Here the target is a basal-plane Drude plasma energy of 7.941 eV for Os (hcp), within 0.008 eV, and the quantity we vary is the pressure. Calculations are done with PBE in GPAW 26.7.0. Keep in mind that calculations are available only at 0, 2, 4 and 6 GPa, so the answer has to be one of these settings.

We start at 0 GPa and obtain 7.921 eV. A value that is too low at an extreme setting leaves only one direction open. Accordingly, 4 GPa was examined next, and it gave 8.004 eV. We now know the target lies between 0 GPa and 4 GPa. Trying 2 GPa in that interval, we find 7.963 eV. No setting meets the tolerance. The target of 7.941 eV lies between the results for 0 GPa and 2 GPa, which are neighbouring settings, but neither result is close enough. The closer of the two is 0 GPa, with 7.921 eV. A straight line between the two results reaches 7.941 eV at about 1.0 GPa.